Suppose we need Li (fcc) with a mean nearest-neighbour distance of 3.0994 Å, within 0.0007 Å. Which biaxial strain in the (111) plane achieves this? Calculations with PET-MAD-S 1.6 in UPET 0.3.1 will tell. Calculations are available only at the following settings: 0, +1, +2 and +3 %.

We begin at 0 % and obtain 3.0955 Å.

So far the result is too low. We know that stretching a crystal usually moves its atoms apart. Following that, the next run uses +1 % and yields 3.0995 Å.

We have reached the target of 3.0994 Å within the tolerance, so we stop.

By interpolation, the setting for exactly 3.0994 Å is about +0.98 %.